For VFeSb (half-Heusler), the share of Sb replaced by Bi is sought that yields a density of 8.3 g/cm³, with a tolerance of 0.1 g/cm³. Answers are obtained from SevenNet-0 calculations carried out with SevenNet. The set of settings at which runs were possible comprises 0, 25, 50, 75 and 100 % and no others.

An initial calculation at 100 % yields 9.9 g/cm³. A result that is too high at the outermost setting leaves only one direction open. The subsequent run therefore used 50 %, for which the value was 8.8 g/cm³.

From a linear estimate through the last two points, the target is expected near 27 %. We therefore run at 25 %, the closest available setting, and obtain 8.3 g/cm³. This falls within the tolerance, and the search is accordingly concluded.